Using GPAW 26.7.0 with PBEsol, we search for the biaxial strain in the (100) plane giving In5As4P (Imm2) a mean nearest-neighbour distance of 2.6107 Å, within 0.0010 Å. The available settings are 0, +0.75, +1.5 and +2.25 %, and runs are limited to these.

Starting at 0 %, the calculation yields 2.5971 Å. It is known that stretching a crystal usually moves its atoms apart. As the current value is too low, the search moves to +0.75 % and obtains 2.6040 Å.

The linear estimate from the last two runs is about +1.48 %. At +1.5 %, the nearest setting available, the result is 2.6112 Å. The target of 2.6107 Å is thus met within the tolerance after three runs.